Of 11 crystals of four elements, one is sought whose band gap on the k-point mesh is 2.1 eV, within 0.1 eV. Runs use PBE+U in VASP 6.6.1, one candidate after another. Zero stands for any gap under 0.1 eV. The formation energy of every candidate is already known from earlier calculations. The values are these.

```
candidate             formation energy (eV/atom)
Tl2NiAsO4 (P2_1)                           -1.22
Mn8Cd3CoO16 (C222)                         -1.86
MnTl2C2O6 (R-3)                            -1.74
K2NbVO6 (P4/mmm)                           -2.50
Y2FeGe4O12 (P-1)                           -2.60
Ba2Sr2Mn2O7 (P2_1/c)                       -2.71
KAlCoF6 (Imma)                             -3.23
BaMn2Ge2O8 (P-1)                           -2.26
KNbMn3O9 (Pmn2_1)                          -2.11
Mg2Nb2FeO8 (C2/c)                          -2.86
K2CaFeF7 (Imma)                            -3.29
```

In earlier results for crystals of four elements, the band gap on the k-point mesh was mostly smaller where the formation energy was higher. This rule, limited to crystals of four elements, informs the selection.

Starting with K2NbVO6, the result is 0.2 eV. Below the target, so the search moves to a lower formation energy. K2CaFeF7, with -3.29 eV/atom, gives 4.1 eV. On a linear estimate the target needs a formation energy of about -2.88 eV/atom. Among the remaining candidates, Mg2Nb2FeO8 is closest at -2.86 eV/atom. Its result is 2.5 eV. Joining the last two points with a straight line gives a formation energy near -2.75 eV/atom. Ba2Sr2Mn2O7, with -2.71 eV/atom, is nearest among the rest and gives 2.2 eV. That result meets the target of 2.1 eV, and the search stops after four runs.